The task is to find, among 12 crystals that contain rhodium, a crystal with an elastic constant C33 of 402.40 GPa, to within 9.00 GPa, calculating one candidate at a time with MACE-MPA-0 in MACE.

Each candidate's formation energy is already known from earlier calculations, and the table below lists them:

```
candidate   structure  formation energy (eV/atom)
AlCo2Rh          R-3m                       -0.07
Al4NiRhMo2       R-3m                       -0.32
Co2RhMo        P4/mmm                       -0.02
Co2PtRh          P3m1                        0.04
NbRh6Ge6       P6/mmm                       -0.39
Cu6PtRh         P-6m2                       -0.04
Al2RhMo        P4/mmm                       -0.51
TaAlCoRh         P4mm                       -0.61
TiAl2Rh        P4/mmm                       -0.65
Fe5Rh4Ir         P4/m                       -0.02
Ni2Rh       CdI2 type                        0.06
LaRhSb          P-62m                       -0.97
```

So, going by earlier results for crystals that contain rhodium, a higher formation energy mostly means a higher elastic constant C33, and that is how the candidate is chosen.

1. The first candidate is AlCo2Rh, with an elastic constant C33 of 363.90 GPa.
2. We're below the target, so we pick Ni2Rh, whose formation energy of 0.06 eV/atom is higher. That gives 406.80 GPa.

With that result, close to 402.40 GPa, this crystal is the one the search was looking for.